The task is to find, among 10 crystals that contain lead, one whose minimum direct gap is 1.42 eV within 0.07 eV. Calculations use r2SCAN+rVV10 in VASP, one crystal at a time. Structures were relaxed beforehand with rVV10.

Known mean atomic masses of the candidates:

| candidate | mean atomic mass (u) |
|---|---|
| TaPb2BiO6 (Pmm2) | 90.0 |
| SnPbO2 (Cmc2_1) | 89.5 |
| PbO (P4/nmm) | 111.6 |
| TiSnPb2O6 (P4mm) | 67.7 |
| PbAs2Te2Se2 (R-3m) | 110.0 |
| Pb4TeSeSO (Pm) | 135.4 |
| LaTaPb2O6 (Pmm2) | 83.0 |
| ScTaPb2O6 (Pmm2) | 73.6 |
| SrPbPI (Pmm2) | 113.2 |
| SrPbPBr (Pmm2) | 101.4 |

Guide for crystals that contain lead, from earlier results: a higher mean atomic mass mostly comes with a smaller minimum direct gap.

The first candidate is PbAs2Te2Se2. Its minimum direct gap comes out at 0.34 eV. Below the target. A lower mean atomic mass is tried with LaTaPb2O6 (83.0 u), which gives 2.30 eV. A linear estimate gives a mean atomic mass of about 95.1 u. The closest remaining candidate is TaPb2BiO6, at 90.0 u, with 1.87 eV. On a straight line through the last two points, the target lies near a mean atomic mass of 97.3 u. SrPbPBr (101.4 u) is nearest and yields 1.38 eV. This is the crystal that was sought, and the search ends.